The task is to locate the biaxial strain in the (001) plane at which ZrNb2Pb3O9 (P4/mmm) reaches a strain normal to the plane of 1.437 %, with a tolerance of 0.100 %. Calculations were done with PET-OMat-S in UPET. Runs are available only at -2, -1, +1 and +2 %.

Starting at +2 % yields −1.233 %. The value so far is too low. Since a crystal that is stretched in a plane usually gets thinner across it, the next run moves to −1 %, which gives 0.715 %. On a linear estimate the target lies at about −2.1 %. Running at the nearest available setting, −2 %, yields 1.487 %. Since this is within tolerance, the search ends after three runs.